## Progress report: searching crystals of space group Pbcn for a given density

Among 10 crystals of space group Pbcn, I am looking for one with a density of 5.82 g/cm³, within 0.20 g/cm³. I calculate the density one candidate at a time with PET-OMAD-S in UPET. For every candidate I already have the mean atomic mass, given in this table.

```
candidate  mean atomic mass (u)
In2O3                     55.53
GeO2                      34.88
Mo2C                      67.97
V2C                       37.96
MgH2                       8.77
W2C                      126.56
NbO2                      41.63
TiO2                      26.62
HfO2                      70.16
SnO2                      50.24
```

Earlier results for crystals of space group Pbcn indicate that the density tends to be higher when the mean atomic mass is higher, so I chose candidates with this in mind. The first candidate is MgH2, with a density of 1.48 g/cm³. Since the result is too low, I moved to NbO2, whose mean atomic mass is higher at 41.63 u. The result is 5.95 g/cm³. This crystal meets the target of 5.82 g/cm³, and I stopped the search here.